**Determination of the pressure that sets the minimum direct gap of GaAlN2 (R3m)**

The aim is to find the pressure at which GaAlN2 (R3m) has a minimum direct gap of 2.748 eV, within 0.008 eV. The minimum direct gap is calculated with PBEsol+SOC in GPAW. The geometries had been relaxed with PBEsol before the present calculations. Runs are possible only at the following settings: 0, 1.5, 3 and 4.5 GPa.

Starting point: 3 GPa, with a result of 2.853 eV.

Since the value is too high and its dependence on the setting is not yet known, a second run is made at 0 GPa. It gives 2.745 eV.

The value is within the tolerance. The search ends.

Interpolated between the calculated points, exactly 2.748 eV lies at about 0.08 GPa.